We search 13 crystals of the Cu3Au type for one with a Fermi velocity of 3.389 ×10⁵ m/s, within 0.100 ×10⁵ m/s. Each candidate is calculated in turn with PBE in SIESTA 5.4.2. Before these calculations, all structures had been relaxed with PBEsol. The mean atomic mass is already known for every candidate and is listed below.

<table>
<tr><th>candidate</th><th>mean atomic mass (u)</th></tr>
<tr><td>VIr3</td><td>156.90</td></tr>
<tr><td>AlNi3</td><td>50.77</td></tr>
<tr><td>ScIr3</td><td>155.40</td></tr>
<tr><td>Pt3Sn</td><td>175.99</td></tr>
<tr><td>MnPd3</td><td>93.55</td></tr>
<tr><td>TiRh3</td><td>89.15</td></tr>
<tr><td>HfRh3</td><td>121.81</td></tr>
<tr><td>MnCo3</td><td>57.93</td></tr>
<tr><td>TaRh3</td><td>122.42</td></tr>
<tr><td>TiCo3</td><td>56.17</td></tr>
<tr><td>Co3W</td><td>90.16</td></tr>
<tr><td>YPt3</td><td>168.54</td></tr>
<tr><td>CuAu3</td><td>163.61</td></tr>
</table>

Earlier results for crystals of the Cu3Au type show that those with a higher mean atomic mass mostly have a higher Fermi velocity. This guides the choice of candidates.

First we calculate HfRh3 and obtain 4.395 ×10⁵ m/s.

This is too high, so we go to a crystal with a lower mean atomic mass: Co3W, whose mean atomic mass is 90.16 u. It gives 2.160 ×10⁵ m/s.

A linear estimate from the last two results places the target near a mean atomic mass of 107.56 u. The closest remaining candidate is MnPd3, with 93.55 u. It gives 3.438 ×10⁵ m/s.

So this is the crystal that matches the target of 3.389 ×10⁵ m/s, and the search ends.